Calculations with AM05 in VASP, done one candidate at a time, are used to find which of 12 crystals that contain tin has an elastic constant C44 of 20.73 GPa within 3.00 GPa.

Earlier calculations give the volume per atom of each candidate, as listed below.

| candidate | volume per atom (Å³) |
|---|---|
| SnTe (rock salt) | 31.25 |
| CsSnI3 (cubic perovskite) | 48.26 |
| Mg2Sn (antifluorite) | 25.86 |
| ThNiSn (half-Heusler) | 22.82 |
| ThPtSn (half-Heusler) | 25.42 |
| PtSn2 (fluorite) | 22.32 |
| SnSe (rock salt) | 26.36 |
| SnS (rock salt) | 23.71 |
| FeRu2Sn (Heusler) | 14.42 |
| La3SnO (Pm-3m) | 24.88 |
| BaSnO3 (cubic perovskite) | 14.19 |
| ThPdSn (half-Heusler) | 25.17 |

In earlier results for crystals that contain tin, crystals whose volume per atom is larger mostly had a lower elastic constant C44. The search follows this rule within the family.

Starting with ThPdSn gives 37.87 GPa.

Since the result exceeds the target, SnTe follows, its volume per atom being larger at 31.25 Å³. The result is 16.73 GPa.

From a linear estimate the target lies near a volume per atom of 30.10 Å³. Among the candidates left, SnSe at 26.36 Å³ is closest. It returns 18.98 GPa.

That value meets the target of 20.73 GPa, so this crystal is the one looked for.